## Tuning the minimum direct gap of TiSiO4 (P2) by strain along [010] under uniaxial stress

Goal: find the strain along [010] under uniaxial stress at which TiSiO4 (P2) has a minimum direct gap of 4.125 eV, within 0.005 eV. We use r2SCAN calculations in VASP 6.6.1. Values are available at -3.6, -2.4, -1.2 and 0 %. Other settings have no entries.

The search begins at 0 %, with a result of 4.052 eV.

The first result, from an end setting, was too low. Settings on one side are all that is left. We try −2.4 % next. The result is 4.123 eV.

This meets the target of 4.125 eV. The setting is −2.4 %, with 4.123 eV. The search took two runs.